The question is which thickness of a film with (001) faces gives MgTa2O6 (P4_2/mnm) a minimum direct gap of 2.60 eV, allowing 0.03 eV. It is settled by PBEsol calculations in GPAW. Runs exist for 4.6, 9.2, 13.8 and 18.4 Å only.

A first calculation at 18.4 Å returns 2.70 eV. Too high a value at the very first setting, which lies at one end of the range, leaves settings on one side only. Of these, 9.2 Å is tried next and gives 2.59 eV. Here the result is close enough to 2.60 eV to fall within the tolerance, which ends the search.